# Finding one of the crystals that contain bismuth with the wanted mean nearest-neighbour distance

Using AM05 in SIESTA, we searched among 15 crystals that contain bismuth for one whose mean nearest-neighbour distance is 3.5420 Å, allowing a deviation of 0.0500 Å, and calculated the candidates one by one.

Below, each candidate appears with its mean atomic mass, which was available from the outset.

```
candidate    structure  mean atomic mass (u)
BiSb          wurtzite                 165.4
CaBi2             Cmcm                 152.7
CaCoNiBi2        I-4m2                 115.1
GaInAg9Bi         P3m1                 113.7
TiInBi2O6         Amm2                  67.7
AlFeBi2O6         C2/m                  59.7
Li2AgBi          F-43m                  82.7
FeRuBi2O6         C2/m                  67.1
Li2BiPO6            R3                  35.0
TaBiS4            Cmmm                  86.4
Li2BiAsO6           R3                  39.4
LaBi3       Cu3Au type                 191.5
Sn3Bi            I-42d                 141.3
SrCuBiS3          Cmcm                  76.1
SnBi2Te2S2       I-4m2                 122.3
```

Among crystals that contain bismuth, a higher mean atomic mass has generally gone together with a larger mean nearest-neighbour distance in earlier results, so the search was steered accordingly. A first calculation, for TaBiS4, yielded a mean nearest-neighbour distance of 2.4735 Å. As that fell short of the target, LaBi3 followed, a crystal with a higher mean atomic mass (191.5 u), and it gave 3.5244 Å. That matches the target of 3.5420 Å, and the search was complete.